We sought, among 9 crystals of space group R-3 that contain oxygen, a crystal with a minimum direct gap of 5.02 eV to within 0.20 eV. Candidates were calculated one after another with SCAN using VASP. Structural relaxation had been carried out beforehand using PBEsol.

The following table gives the known mean atomic mass of each candidate.

```
candidate  mean atomic mass (u)
AlGaO3                       29
La4Zr3O12                    54
InAgGe2O6                    46
Na2MoSnO6                    36
Li8ZrO6                      16
ScInO3                       42
CaMgC2O6                     18
TlAgGe2O6                    55
GaInO3                       47
```

For crystals of space group R-3 that contain oxygen, earlier results indicate that the minimum direct gap is mostly smaller where the mean atomic mass is higher. The search made use of this relation.

1. The calculation for Li8ZrO6, taken first, gives 5.78 eV.
2. As the result exceeds the target, we turned to a crystal with a higher mean atomic mass, namely AlGaO3 (29 u), which yields 4.91 eV.

With the tolerance met, this crystal is identified as the one sought.